The aim was to find which of 14 films with (110) faces that contain oxygen had a minimum direct gap of 3.13 eV, within 0.10 eV. The minimum direct gap was calculated for one candidate at a time with PBE in VASP 6.6.1. The table below lists the mean nearest-neighbour distance of the candidates, taken from earlier calculations.

| candidate | crystal structure | film | mean nearest-neighbour distance (Å) |
|---|---|---|---|
| Mg2As2O7(110) | C2/m | 10.3 Å | 1.773 |
| SiO2(110) | I-42d | 10.7 Å | 1.602 |
| ZrHfO4(110) | I4_1/a | 5.4 Å | 2.064 |
| MgZn2O3(110) | – | 10 Å, Mg at the surface | 1.946 |
| LaNO4(110) | I4_1/amd | 5.0 Å | 1.564 |
| Sc2Si2O7(110) | C2/m | 15.4 Å | 1.721 |
| ScPO4(110) | I4_1/amd | 4.7 Å | 1.652 |
| TiO2(110) | – | 10 Å, O at the surface | 1.901 |
| ZnO(110) | zinc blende | 11.5 Å | 1.961 |
| TaAlO4(110) | I4_1md | 9.2 Å | 1.881 |
| GeSnO4(110) | I4_1md | 9.4 Å | 1.911 |
| SrCO3(110) | Pnma | 5.6 Å | 1.515 |
| ScAsO4(110) | I4_1/amd | 7.2 Å | 1.794 |
| Si2N2O(110) | Cmc2_1 | 18.9 Å | 1.669 |

Among films with (110) faces that contain oxygen, a larger mean nearest-neighbour distance mostly went with a smaller minimum direct gap in earlier results, and the search made use of this.

The first calculation, for ScPO4(110), gave a minimum direct gap of 4.06 eV. Being too high, this pointed to a crystal with a larger mean nearest-neighbour distance. The choice was ScAsO4(110), with 1.794 Å, and it gave 3.10 eV. This crystal satisfied the target within the tolerance, and no further candidates were checked.